**Ti2SiGe (Pmmm): determination of the pressure required for a specified lattice parameter a**

This memo sets out a search for the pressure giving Ti2SiGe (Pmmm) a lattice parameter a of 3.568 Å within 0.005 Å, using PBEsol calculations in VASP 6.6.1. Only the settings 0, 5, 10 and 20 GPa are available for calculation.

At 0 GPa the result is 3.629 Å. The result stands too high, and pressure usually shortens the lattice parameters. On that basis 5 GPa is chosen next and gives 3.596 Å.

Drawing a straight line through the two most recent results puts the target near 9.2 GPa. At 10 GPa, the closest available setting, the result is 3.568 Å. The value falls within tolerance, which concludes the search after three runs.